### A target minimum direct gap among crystals of space group R-3 that contain oxygen

Which of 12 crystals of space group R-3 that contain oxygen has a minimum direct gap of 4.288 eV, within 0.200 eV? To find out, we calculate the minimum direct gap with PBE in SIESTA, one candidate at a time. The structures themselves come from an earlier relaxation with PBEsol, not from the method used for the properties.

The mean atomic mass is already known for every candidate and is listed in the table below.

```
candidate   mean atomic mass (u)
Ba2CdB6O12                 30.66
SiGe3O8                    31.16
CaMgGe2O6                  30.56
CaMgSi2O6                  21.65
AlGaO3                     28.94
Li8ZrO6                    16.18
Ba2LaSbO6                  63.13
Ti3SiO8                    24.97
TaNbAg2O6                  58.56
MnGeO3                     35.11
Ga3InO6                    42.00
CaMgC2O6                   18.44
```

Our choice was guided by earlier results for crystals of space group R-3 that contain oxygen, which show that those with a higher mean atomic mass mostly have a smaller minimum direct gap.

First we calculate TaNbAg2O6, which gives 1.504 eV. We need to bring the value up, so the next crystal should have a lower mean atomic mass. We pick SiGe3O8 (31.16 u) and get 1.580 eV. Since we are below the target, we look for a lower mean atomic mass. For Li8ZrO6 it is 16.18 u, and the result is 5.219 eV. A straight line through the last two results puts the target at a mean atomic mass of about 20.01 u. Of the candidates left, CaMgC2O6 comes nearest, with 18.44 u, and it gives 5.430 eV. The result for CaMgC2O6 moved away from the target, against the rule of thumb. So the mean atomic mass is not all that counts, and we continue the search. We need to bring the value down, so the next crystal should have a higher mean atomic mass. We pick AlGaO3 (28.94 u) and get 4.206 eV. With this result the crystal meets the requirement, and the search stops.